### Tuning the volume per atom of TaNbAg2O6 (R3) through the biaxial strain in the (11-20) plane

This study searches for the biaxial strain in the (11-20) plane that brings the volume per atom of TaNbAg2O6 (R3) to 12.83 Å³, to within 0.02 Å³, using CHGNet 0.3.0 calculations in the chgnet package. Runs can be performed at 0, +0.8, +1.6 and +2.4 %, and at no settings in between.

The search begins at 0 %, with a result of 12.74 Å³. At this point the result is too low. It is known that stretching a crystal usually gives it more volume. This points the search toward +0.8 %, where the value is 12.84 Å³.

This is within the tolerance of the target, so the search ends here. By interpolation between the results, a value of exactly 12.83 Å³ corresponds to about +0.720 %.